We want the strain along [0001] under uniaxial stress at which Zn2SeS (P3m1) has a mean nearest-neighbour distance of 2.3799 Å, within 0.0007 Å. To find it, runs are made with Stillinger-Weber in LAMMPS 22 Jul 2025. Calculations can be run only at the following settings: -2.25, -1.5, -0.75 and 0 %.

Starting at -2.25 %, we obtain 2.3722 Å. As things stand the result is too low. We know that stretching a crystal usually moves its atoms apart, and this points towards -1.5 %. That setting gives 2.3755 Å. Drawing a straight line through the last two results, we expect the target at about -0.50 %. The nearest setting we can use is -0.75 %. It gives 2.3784 Å. That was a move in the right direction, though not a large enough one. Going further, to 0 %, gives 2.3821 Å. Since -0.75 % and 0 % are adjacent settings whose results lie on opposite sides of 2.3799 Å, and neither is close enough, no setting satisfies the tolerance. The best available is -0.75 %, which gives 2.3784 Å. Linear interpolation suggests the target would lie at about -0.45 %.

Taken together, the runs form the table below, arranged in the order in which they were made.

\begin{tabular}{lr}
\hline
strain (\%) & mean nearest-neighbour distance (Å) \\
\hline
-2.25 & 2.3722 \\
-1.5 & 2.3755 \\
-0.75 & 2.3784 \\
0 & 2.3821 \\
\hline
\end{tabular}